We are looking for a crystal among 13 crystals that contain sodium whose band gap is 2.873 eV, to within 0.100 eV. Each candidate is calculated with PBE in the unnamed code, one after the other. Below are the values of formation energy for all candidates, as obtained in earlier calculations.

```
candidate,structure,formation energy (eV/atom)
Cs2NaMoF6,Fm-3m,-2.637
NaScBi2Sb2,Amm2,-0.305
NaLaZr2O6,P4/mmm,-3.135
Na2CuAgI4,P-42m,-0.797
Na6BiAs,P4/mmm,-0.364
NaAgO,R3m,-0.526
NaYZr2O6,Fm-3m,-2.893
Na4CrPtF12,R-3m,-2.297
Na2Hf2O5,P4/mmm,-2.719
Na6BiSb,P-6m2,-0.414
Na2TaNbS6,R3,-0.928
Na6ZnAl2,C2/m,0.099
NaHf2HO5,Cm,-2.627
```

For crystals that contain sodium, previous results suggest that the formation energy and the band gap tend to move in opposite directions: a higher formation energy mostly means a smaller band gap. The search makes use of this.

We started with Na6BiAs, which gives 0.000 eV. That is too low, so the next candidate should have a lower formation energy. We chose NaLaZr2O6, whose formation energy is -3.135 eV/atom, and it gives 3.172 eV. A linear estimate from the two most recent results gives a formation energy of about -2.874 eV/atom. The nearest remaining crystal is NaYZr2O6, with -2.893 eV/atom, and it gives 2.479 eV. The search has ended without a match. Taken together, the results so far and the rule that guided the search place the wanted crystal at formation energy between -3.135 eV/atom and -2.893 eV/atom, but none of the untried candidates falls in that range. The nearest result came from NaLaZr2O6, at 3.172 eV.